The task is to find the biaxial strain in its plane at which TiTaTe2S2 (single layer) has a film height of 3.736 Å, give or take 0.006 Å. We use PBEsol in Quantum ESPRESSO 7.5 and try one setting after another. Only -2, -1, 0, +1 and +2 % are available as settings for the runs, and any answer must be chosen from among them.

We begin with a first run at 0 %, which gives 3.788 Å.
So far the result is too high. With only one point we do not know which way the setting should move, so a second run at -2 % follows, giving 3.857 Å.
Since the result got worse, we go in the opposite direction to +1 % and obtain 3.759 Å.
From a linear estimate based on the latest two runs, the target should be reached at about +1.7 %. We choose +2 % as the nearest setting and obtain 3.732 Å.
That result is close enough to the target, 3.736 Å, and the search ends after four runs.